**Selecting from crystals that contain antimony by density**

Which of 12 crystals that contain antimony has a density of 5.197 g/cm³, within 0.100 g/cm³? We calculate the density one candidate at a time with r2SCAN in VASP 6.6.1. The mean atomic mass is already known for each candidate and is listed below.

| candidate | structure | mean atomic mass (u) |
|---|---|---|
| AlGa4InSb6 | Cm | 96 |
| Ga4SbAs2P | I-42m | 73 |
| SnPbSb2Cl2O4 | Amm2 | 70 |
| CaHfSb2S2 | P4mm | 88 |
| SnPbBiSbCl2O4 | Cm | 79 |
| Si3Sb4 | Fd-3m | 82 |
| AlGa2InSb3P | P1 | 85 |
| KNa2Sb | Heusler | 52 |
| SrMnSbF | P4/nmm | 71 |
| GePbSb2TeSe4 | Cm | 107 |
| Al2GaSbAs2 | I-4m2 | 66 |
| ZrCoSb | half-Heusler | 91 |

Earlier results for crystals that contain antimony show that those with a higher mean atomic mass mostly have a higher density, which guides our choice among them.

CaHfSb2S2 comes first, and its density is 6.271 g/cm³. The result is above the target. Next is Ga4SbAs2P, with a lower mean atomic mass of 73 u, giving 5.139 g/cm³. This is the crystal we were after, which completes the search.